Finding the biaxial strain in the (001) plane that gives MnFeNi3Pd3 (P-4m2) a chosen in-plane stress

PET-OMat-S calculations in UPET 0.3.1 are used to find the biaxial strain in the (001) plane at which the in-plane stress of MnFeNi3Pd3 (P-4m2) equals 2.1 GPa to within 0.4 GPa. Runs are available at -2, -1, +1 and +2 % and at no other settings.

The search opens with a run at −1 %, which gives −2.2 GPa. The value obtained so far is too low. Since more stretching needs more tensile stress, the next run uses +2 %, which gives 3.5 GPa.

The linear estimate from the last two runs is about +1.3 %. The nearest setting we can use is +1 %, and it gives 1.9 GPa. With this result inside the tolerance, we stop after three runs.

Each of the runs above appears in the table below, in the order it was made.

```
strain (%)  in-plane stress (GPa)
−1                           −2.2
2                             3.5
1                             1.9
```